We search 10 crystals of space group I-42m for one with an effective hole mass of 1.61 mₑ (to within 0.04 mₑ), calculating candidates one by one with r2SCAN in VASP 6.6.1. The table below lists the minimum direct gap for every candidate, taken from earlier calculations.

```
candidate	minimum direct gap (eV)
Ga3InN4	1.4
MgAg2SnSe4	0.4
HfSn3O8	2.7
Zn3CdO4	0.7
Li2CdGeTe4	1.1
LuScIn2O6	2.3
In4SbAsP2	0.3
BaTiAl2O6	2.1
Zn4Te3Se	1.7
ZnAg2GeS4	1.0
```

Since earlier results for crystals of space group I-42m mostly pair a larger minimum direct gap with a larger effective hole mass, we choose candidates accordingly.

The first candidate is In4SbAsP2, with an effective hole mass of 0.07 mₑ.

The result is below the target. Next is HfSn3O8, with a larger minimum direct gap of 2.7 eV, giving 1.59 mₑ.

The target is met by HfSn3O8, with 1.59 mₑ, after two runs.